Finding the strain along [11-20] under uniaxial stress that gives Li (hcp) a chosen uniaxial stress

In this search, the setting that changes is the strain along [11-20] under uniaxial stress, and the goal is a uniaxial stress of −0.266 GPa for Li (hcp), within 0.020 GPa. All runs use PBE in GPAW 26.7.0. It helps to keep in mind that the calculations cover just -2, -1, +1 and +2 %, and nothing beyond these settings.

At −1 %, the starting point, the result is −0.115 GPa. With the current result too high, physics offers a clear hint: more stretching needs more tensile stress. Following that hint, the search moves to −2 %, which gives −0.256 GPa. This result is within the tolerance, which brings the search to an end.